Which of the crystals that contain potassium has the wanted band gap

Task: among 9 crystals that contain potassium, identify one whose band gap is 7.37 eV to within 0.20 eV. The band gap is obtained with PW91 calculations in Elk 10.4.9, one crystal at a time. Before these calculations, the structures were relaxed with PBEsol. The table gives the known mean atomic mass of each candidate.

```
candidate                 mean atomic mass (u)
KYS2 (R-3m)                               48.0
KNbO3 (cubic perovskite)                  36.0
KF (rock salt)                            29.0
KYSe2 (R-3m)                              71.5
CsKMg2F6 (Fm-3m)                          33.5
KMgF3 (cubic perovskite)                  24.1
KTaO3 (cubic perovskite)                  53.6
KNbO3 (P4mm)                              36.0
KNbO3 (Amm2)                              36.0
```

We are guided by earlier results for crystals that contain potassium: where the mean atomic mass is higher, the band gap is mostly smaller.

We begin with CsKMg2F6, which gives 6.91 eV. Too low, so KF is tried next, with its lower mean atomic mass of 29.0 u. Result: 6.34 eV. KF does not follow the rule of thumb: its result lies further from the target. Other factors besides the mean atomic mass matter, and we continue. Since the value falls short of the target, we choose a lower mean atomic mass: KMgF3 (24.1 u), which gives 7.36 eV. This crystal therefore meets the requirement, which ends the search.